We look for a crystal with a density of states near the Fermi level of 0.782 states/eV per atom, give or take 0.020 states/eV per atom, among 12 crystals that contain oxygen. The calculations use PBE in the unnamed plane-wave code and are done for one candidate at a time.

The table below lists the volume per atom for each candidate, taken from earlier calculations.

| candidate | structure | volume per atom (Å³) |
|---|---|---|
| IrMoO5 | Amm2 | 13.221 |
| ZnSnO2 | C2/m | 13.896 |
| Ba2NaOsO6 | Fm-3m | 14.594 |
| Mn2Bi2Se2O3 | I4/mmm | 17.448 |
| Fe2O3 | R-3c | 8.751 |
| SrCaNb2O6 | P4/mmm | 13.206 |
| KHf2AlO6 | Fm-3m | 14.050 |
| TiTaO4 | P-4m2 | 10.524 |
| FeSnBi2O6 | Cm | 15.044 |
| TiNbO4 | I-4m2 | 12.564 |
| TaIrO4 | Cmmm | 11.528 |
| CuHgPb2O4 | P4/mmm | 17.244 |

We can be guided by a trend seen before in crystals that contain oxygen: those with a larger volume per atom mostly have a lower density of states near the Fermi level.

The first candidate is TiNbO4, and its density of states near the Fermi level comes out as 0.579 states/eV per atom. The value falls short, which points to a crystal with a smaller volume per atom. For TiTaO4 (volume per atom 10.524 Å³) the calculation yields 0.693 states/eV per atom. The linear estimate from the last two results is a volume per atom of about 8.931 Å³. We take Fe2O3, whose volume per atom of 8.751 Å³ is nearest, and obtain 0.785 states/eV per atom. Since this crystal meets the target, the search is finished after three runs.